Finding the share of Se replaced by S at which ZnSe (zinc blende) reaches a target band gap

In this protocol the share of Se replaced by S is varied until the band gap of ZnSe (zinc blende), calculated with PBEsol in GPAW, matches 1.24 eV within 0.04 eV. Runs are available at 0, 25, 50, 75 and 100 % and at no other setting.

At 75 %, the starting point of the search, the result is 1.80 eV. This value is too high, and since a single run does not show which way to go, a second run is made at 25 %. It gives 1.41 eV.

A straight line through the last two runs reaches the target at about 3 %. The nearest available setting is 0 %, and there the calculation gives 1.26 eV. The result therefore agrees with the target of 1.24 eV within the tolerance, and no further runs are needed.